**Searching crystals that contain antimony for a chosen density**

We looked among 13 crystals that contain antimony for one whose density came to 5.0 g/cm³, within 0.1 g/cm³, calculating one candidate after another with PET-MAD-S 1.6 in UPET.

The table gives the mean atomic mass of each candidate, known in advance.

| candidate | structure | mean atomic mass (u) |
|---|---|---|
| GaIn5Sb3As3 | Pm | 102.8 |
| Al4BiSb3 | Pmm2 | 85.3 |
| Li2VSbO6 | R-3 | 28.3 |
| Ga3InSb2As2 | R3m | 89.7 |
| GaIn2Sb2As | Pm | 103.0 |
| Al3In2SbAs4 | R3m | 73.2 |
| In8SbAsP6 | Cm | 81.3 |
| PdSnSb2 | R3m | 117.2 |
| AlInB2Sb4 | P-4m2 | 81.3 |
| Al4Tl4Sb3AsP4 | P3m1 | 93.1 |
| In4Sb2AsP | P222_1 | 101.1 |
| AlIn2Sb2As | I-4m2 | 95.8 |
| Zr2AlSb | Pmn2_1 | 82.8 |

The choice of candidates drew on a pattern seen earlier in crystals that contain antimony: where the mean atomic mass was higher, the density was mostly higher as well.

The calculation for GaIn2Sb2As, the first candidate, gave 5.6 g/cm³.

That was too high, so the next candidate had a lower mean atomic mass: In8SbAsP6, with 81.3 u. It gave 5.0 g/cm³.

This crystal met the target, and the search ended there.